This section searches 11 sheets that contain selenium for a minimum direct gap of 1.37 eV within 0.04 eV, calculating one candidate at a time with PBE+D3(BJ) in VASP. Earlier calculations provide the mean nearest-neighbour distance for all candidates. These values are collected below.

\begin{tabular}{lrr}
\hline
candidate & form & mean nearest-neighbour distance (Å) \\
\hline
PtSnSeS3 & single layer & 2.45 \\
HfSe2 & parallel, Se over Hf & 2.67 \\
W4Se3S5 & 2 layers & 2.44 \\
ZrHf2SeS5 & single layer & 2.55 \\
ScSb3Te5Se & single layer & 2.86 \\
Hf3SeS5 & 3 layers & 2.55 \\
GeSn3Se7S & single layer & 2.63 \\
In2Sb2Te3Se3 & single layer & 2.82 \\
WMoSe3S & single layer & 2.47 \\
ZnSnSe2 & single layer & 2.57 \\
InBi2SbTe3Se3 & 2 layers & 2.86 \\
\hline
\end{tabular}

For sheets that contain selenium, previous calculations indicate that the minimum direct gap is mostly smaller where the mean nearest-neighbour distance is larger. The candidates are selected on this basis.

The search begins with Hf3SeS5. Its minimum direct gap is 1.49 eV.

This is too high, so a crystal with a larger mean nearest-neighbour distance is taken next: ZnSnSe2, with a mean nearest-neighbour distance of 2.57 Å. It gives 1.34 eV.

This is the crystal that was looked for, and the search stops here.